Which biaxial strain in the (010) plane gives Al2Sn (Immm) a density of 4.534 g/cm³, within 0.008 g/cm³? Calculations with PBE in VASP will tell us. Our options for the calculation are -1.6, -0.8, 0, +0.8 and +1.6 %. Any answer has to be one of these.

The first run, at -0.8 %, gives 4.647 g/cm³. With the value too high, and given that stretching a crystal usually lowers its density, the next setting to try is 0 %. It gives 4.596 g/cm³. Put a straight line through the last two results and it crosses the target around +0.97 %. The closest setting on offer is +0.8 %, which gives 4.556 g/cm³. From a linear estimate based on the last two runs, the target should be near +1.24 %, so the next run is at +1.6 %, the nearest available, giving 4.530 g/cm³. Close enough to 4.534 g/cm³, and the search ends after four runs.